Looking for a target elastic constant C44 among crystals that contain carbon

Here's the question. We have 11 crystals that contain carbon. Which one has an elastic constant C44 of 163.4 GPa, within 6.0 GPa? We calculate the elastic constant C44 with PET-OMat-S in UPET 0.3.1, one candidate at a time. Each candidate has a known formation energy from earlier calculations. They are listed below.

```
candidate   structure  formation energy (eV/atom)
SiSnC2            R3m                        0.40
GeSn3C2        P6_3mc                        0.72
VSiC2             R3m                        0.07
ZrHfAl3C4       P-6m2                       -0.53
Ta4Nb3C7         R-3m                       -0.59
Ta2Mo4CN5        P3m1                       -0.54
TiNb2CN2       I4/mmm                       -1.03
Hf2TaNbCN3       P4mm                       -1.24
Ti4CN3         I4/mmm                       -1.58
Cr4C3N          Pm-3m                       -0.01
Si3Ge2C          P3m1                        0.32
```

Here is a useful trend. Among crystals that contain carbon, when the formation energy is higher, the elastic constant C44 is mostly lower. Earlier results show this. We follow it. First candidate: VSiC2. Result: 51.9 GPa. The value is too low, so we move to a lower formation energy. We take Hf2TaNbCN3 (-1.24 eV/atom) and get 106.3 GPa. That's below the target. We go for a lower formation energy: Ti4CN3, with -1.58 eV/atom. Result: 165.8 GPa. That is within the tolerance of the target. So we have found it, after three runs.